We wanted to find the share of Al replaced by Zn at which the density of states near the Fermi level of TaNbAl6 (P4/mmm) came to 0.171 states/eV per atom, within 0.007 states/eV per atom, and answered this with PBE calculations in GPAW. Only 0, 4.17, 8.33 and 16.67 % were open to calculation, so the answer had to be chosen from among these values.

The first run, at 8.33 %, gave 0.226 states/eV per atom. Too high, but one run alone did not reveal which way to move. A run at 4.17 % followed and gave 0.193 states/eV per atom. Drawing a straight line through the last two results, we estimated the target at about 1.4 %. We ran at 0 %, the nearest available setting, and obtained 0.172 states/eV per atom. This was within the tolerance of the target, and the search ended after three runs.